## Adjusting biaxial strain in the (001) plane to reach a target in-plane stress in ZrHf2TiO8 (P-42m)

The task is to find the biaxial strain in the (001) plane that brings the in-plane stress of ZrHf2TiO8 (P-42m) to −3.340 GPa within 0.500 GPa. To this end, calculations were performed with PBEsol in VASP. Runs are possible at -1, -0.5, +0.5 and +1 % and at no other settings.

The initial run was made at +1 % and produced 4.609 GPa.

Because more stretching needs more tensile stress, a value that is too high indicates which side of the range to pursue. The run at −0.5 % was chosen on that basis and yields −2.151 GPa.

As the last step did not go far enough, though in the right direction, the next setting was −1 %. It produced −4.664 GPa.

No setting meets the tolerance. The neighbouring settings −1 % and −0.5 % give results on either side of the target of −3.340 GPa, but neither lies close enough to it. The closer of the two is −0.5 %, at −2.151 GPa. Linear interpolation between the two results places the target at approximately −0.74 %.